## Search among crystals that contain phosphorus for a target minimum direct gap

Starting from 13 crystals that contain phosphorus, candidates were calculated one by one with LDA in SIESTA 5.4.2 to find one with a minimum direct gap of 0.480 eV, within 0.050 eV. The structures used here had first been relaxed with rev-vdW-DF2.

The following table lists the mean atomic mass of each candidate, which was known before any calculation.

```
candidate  structure  mean atomic mass (u)
GaB3P2N2        P3m1                    24
GeSnPI        Pmn2_1                    87
AlB2P3          Cmcm                    24
AlB3P2N2        P3m1                    19
AlB5P3N3       P-6m2                    18
CdPTe3           R-3                   105
AlB5P2N4        P3m1                    17
Al2PN          P-6m2                    25
AlB3PN3         Imm2                    17
MnBePCl           Cm                    33
In2PCl         P-6m2                    74
B6PN5            R32                    14
GaB5P3N3       P-6m2                    22
```

The choice of the next candidate was guided by earlier results for crystals that contain phosphorus: in these, a higher mean atomic mass was mostly found together with a smaller minimum direct gap.

The first calculation, for B6PN5, gave a minimum direct gap of 1.779 eV.

The value exceeded the target, so the search moved to a higher mean atomic mass, taking GeSnPI (87 u). It gave 0.955 eV.

Being too high, this pointed to a crystal with a higher mean atomic mass. The choice was CdPTe3, with 105 u, and it gave 0.465 eV.

The search ended here, since this crystal was the one being looked for.